# Locating a wanted minimum optical phonon frequency among crystals that contain antimony

The task is to find, among 12 crystals that contain antimony, a crystal whose minimum optical phonon frequency lies within 2 cm⁻¹ of 67 cm⁻¹. Candidates are calculated one after the other with PBEsol in VASP.

The following table lists the volume per atom of each candidate, taken from earlier calculations.

```
candidate,volume per atom (Å³)
AlBSb2 (P-4m2),23.3
Ga2InSbP2 (I-4m2),24.5
AlIn2SbP2 (P-3m1),21.1
Ga4Sb3As (P-43m),27.0
Ga4SbAsP2 (P-42m),22.7
Al3InSb4 (R3m),30.6
Al2Ga2SbP3 (Pm),22.2
GaB2SbAs2 (I-4m2),17.9
Ga4SbAs3 (Amm2),24.1
InCu2Sb (P-6m2),18.3
Cu2Sb (P4/nmm),15.8
Ru3Sb (Cu3Au type),14.9
```

Since earlier results for crystals that contain antimony show that those with a larger volume per atom mostly have a lower minimum optical phonon frequency, the volume per atom of each candidate offered a guide to where its minimum optical phonon frequency would lie.

Starting with InCu2Sb, the calculation gives 112 cm⁻¹. This is too high, so a crystal with a larger volume per atom is next: Ga4Sb3As, whose volume per atom is 27.0 Å³. It gives 55 cm⁻¹. A straight line through the last two results puts the target at a volume per atom of about 25.2 Å³. Of the candidates left, Ga2InSbP2 comes nearest (24.5 Å³), and it gives 60 cm⁻¹. The last two results, joined by a straight line, point to a volume per atom of about 21.0 Å³. Running AlIn2SbP2 (21.1 Å³), the nearest remaining, gives 67 cm⁻¹. This matches the target of 67 cm⁻¹, so the search stops with this crystal.